The question here is which share of Y replaced by Mg brings the density of YB2 (P6/mmm) to 2.66 g/cm³, within 0.10 g/cm³. I ran PBEsol in VASP to find it. The available runs cover 0, 33.3, 66.7 and 100 % and nothing in between.

My first calculation is at 33.3 %. It gives 4.42 g/cm³. The result lies above the target. I do not yet know which way to go, so I try 100 %, which gives 2.68 g/cm³. That is within the tolerance, so I ended the search here after two runs.